Using PET-OMat-S in UPET 0.3.1, the bulk modulus is calculated for candidates from a set of 9 crystals of space group C2/m, one after another, until one reaches 95 GPa within 8 GPa.

Values of the volume per atom for the candidates are known from earlier calculations and are collected below.

| candidate | volume per atom (Å³) |
|---|---|
| Si5Sn | 22.614 |
| Sr4MnPdO6 | 15.599 |
| Na4NiPdAs4 | 22.247 |
| Mn2PtIr | 12.746 |
| K4NiPdAs4 | 28.299 |
| Pb5TeSe4 | 31.052 |
| Li4NiPdAs4 | 17.680 |
| NiSnP2O8 | 11.679 |
| HfIrRu2O8 | 11.316 |

Earlier results for crystals of space group C2/m indicate that the volume per atom and the bulk modulus mostly move in opposite directions. Candidates with a larger volume per atom are therefore expected to have a lower bulk modulus. The search begins with Na4NiPdAs4, and the calculation gives 28 GPa. This is too low, so the next candidate should have a smaller volume per atom: Li4NiPdAs4, with 17.680 Å³. It gives 47 GPa. Because the last result is too low, the search moves to a crystal with a smaller volume per atom, namely Mn2PtIr (12.746 Å³). The result is 262 GPa. The last two results, joined by a straight line, indicate a volume per atom of about 16.578 Å³. The next candidate is therefore Sr4MnPdO6, whose volume per atom of 15.599 Å³ is closest, and the calculation gives 94 GPa. This is close enough to the target of 95 GPa, and the search among the crystals ends here.